## The maximum gap near the Fermi level across molybdenum-doped crystals and the crystal closest to a target

The task: find, among 11 molybdenum-doped crystals, a crystal whose maximum gap near the Fermi level is 2.626 eV within 0.090 eV. We run PBEsol in VASP 6.6.1, one candidate at a time.

Earlier calculations give the distance to the site's neighbours of each candidate. The table below lists them.

```
candidate,crystal structure,defect,mean distance to neighbours (Å)
Li2TaNbO6,R3,"Mo-doped, cell of 40 atoms",1.957
CdSb2O6,P-31m,"Mo-doped, cell of 27 atoms",1.959
WTe2,–,"Mo-doped, sheet, cell of 36 atoms",2.708
SrWO4,I4_1/a,"Mo-doped, cell of 24 atoms",1.778
AlInO3,R32,"Mo-doped, cell of 40 atoms",2.118
Sr3V2O8,R-3m,"Mo-doped, cell of 26 atoms",1.806
KNaTaNbO6,F-43m,"Mo-doped, cell of 40 atoms",1.940
YScTa2O8,P2,"Mo-doped, cell of 24 atoms",1.985
AgReO4,I4_1/a,"Mo-doped, cell of 24 atoms",1.790
LaYNb2O8,C2,"Mo-doped, cell of 24 atoms",1.876
LuYTa2O8,C2,"Mo-doped, cell of 24 atoms",1.880
```

Earlier results for molybdenum-doped crystals show that those with a larger distance to the site's neighbours mostly have a smaller maximum gap near the Fermi level. We use this to choose the next candidate.

1. The first calculation, for Mo-doped CdSb2O6, gives a maximum gap near the Fermi level of 1.767 eV.
2. Too low, which points to a smaller distance to the site's neighbours. Mo-doped SrWO4, at 1.778 Å, gives 3.935 eV.
3. From the last two results, a straight line gives a distance to the site's neighbours of about 1.887 Å. Closest among the rest is Mo-doped LuYTa2O8 at 1.880 Å, which gives 2.460 eV.
4. Drawing a line through the last two points, the target sits near a distance to the site's neighbours of 1.869 Å. Mo-doped LaYNb2O8 comes closest with 1.876 Å and gives 2.579 eV.

That is close enough to 2.626 eV. This crystal is the answer, and the search took four runs.